# Selecting among crystals that contain hafnium by their band gap

This page records a search among 9 crystals that contain hafnium for a band gap of 2.23 eV (tolerance 0.10 eV). Each candidate was calculated individually with PBE as implemented in GPAW. All calculations start from structures relaxed with PBEsol.

For every candidate, the mean atomic mass is known beforehand and given below.

| candidate | structure | mean atomic mass (u) |
|---|---|---|
| HfTiN2 | P4/mmm | 63.6 |
| HfTi2GeO8 | Pm | 39.6 |
| SrMgHfTiO6 | Pmmm | 43.4 |
| ZrHfPb2O6 | P4mm | 78.0 |
| Hf4TeSe2S5 | Cm | 96.7 |
| Hf2Ti2NbN5 | Cm | 61.6 |
| ScZr3HfAlN2 | P3m1 | 69.0 |
| ZrHfSn2O6 | R3m | 60.3 |
| Mg2HfTiO6 | I4mm | 37.1 |

For crystals that contain hafnium, earlier results indicate that the band gap is mostly smaller where the mean atomic mass is higher. The choice of candidates follows this tendency.

The first candidate is HfTi2GeO8, whose band gap comes out as 3.25 eV. The next candidate is ZrHfSn2O6, selected for its higher mean atomic mass of 60.3 u, since the previous value was too high. Its result is 2.69 eV. Linear estimate from the last two results: a mean atomic mass of about 77.3 u. The closest remaining candidate is ZrHfPb2O6, at 78.0 u. It gives 2.20 eV. This crystal meets the target within the tolerance and is the one sought.